The question here is which biaxial strain in its plane gives SbAsTe2S (single layer) a band gap of 1.66 eV, within 0.01 eV. I calculated it with PBE0@PBE in GPAW 26.7.0. Structure relaxation was done earlier with PBE, and I kept those structures here. Runs are possible at -1, 0, +1 and +2 % and at no other settings.

I began with 0 % and got 1.69 eV. Since the result is too high and I could not yet tell which way to move, I tried -1 %: 1.75 eV. That step went the wrong way, so I tried +1 %, on the other side. It gives 1.66 eV. This lies within the tolerance, which ends the search after three runs.